Using Quantum ESPRESSO at the PBEsol level, I search for the biaxial strain in the (001) plane that brings the minimum direct gap of ScGa2InO6 (Cm) to 2.231 eV, with a tolerance of 0.020 eV. Calculations were feasible at 0, +1, +2 and +3 % and at no other setting.

A first calculation at 0 % results in 2.348 eV. My first result, obtained at one limit of the settings, exceeded the target. With only one direction left to explore, I ran +1 % next and obtained 2.217 eV. This matches the target of 2.231 eV within the tolerance, so I stopped the search after two runs. Interpolated between the runs, the exact value of 2.231 eV lies at about +0.89 %.